Which of 10 point defects in crystals that contain gallium has a change in volume per atom of -2.946 %, within 0.090 %? The change in volume per atom is calculated for one candidate at a time. The calculations use GFN1-xTB in tblite. Earlier calculations give the distance to the site's neighbours of each candidate. The table lists them.

| candidate | crystal structure | defect | mean distance to neighbours (Å) |
|---|---|---|---|
| AlGaInAs3 | P3m1 | Cd-doped, cell of 24 atoms | 2.6550 |
| Al2GaAs3 | I-4m2 | 6.67% S | 2.4594 |
| AlGaAsP | Fmm2 | 25% Ni | 2.2827 |
| Al5GaP6 | Pm | As-doped, cell of 24 atoms | 2.4508 |
| Ga3InP4 | R3m | Si-doped, +3% biaxial strain in the (0001) plane, cell of 32 atoms | 2.2922 |
| AlGa4As2P3 | Imm2 | 12.5% Ge | 2.5174 |
| GaIn2P3 | P3m1 | Ge-doped, +0.5% biaxial strain in the (0001) plane, cell of 24 atoms | 2.3711 |
| Al2Ga2AsP3 | Fmm2 | Sn-doped, cell of 32 atoms | 2.6408 |
| AlGa4As5 | R3m | Zn-doped, cell of 30 atoms | 2.5554 |
| Al5GaAs6 | Pmm2 | Sb-doped, cell of 24 atoms | 2.6062 |

For point defects in crystals that contain gallium, earlier results link two properties. When the distance to the site's neighbours is larger, the change in volume per atom is mostly larger. The search follows this trend.

Sb-doped Al5GaAs6 is calculated first. The result is 1.369 %. That is too high. So the next crystal should have a smaller distance to the site's neighbours. The choice is AlGaAsP with 25% Ni, with a distance to the site's neighbours of 2.2827 Å. It gives -2.918 %. The search ends here. This crystal is the one sought.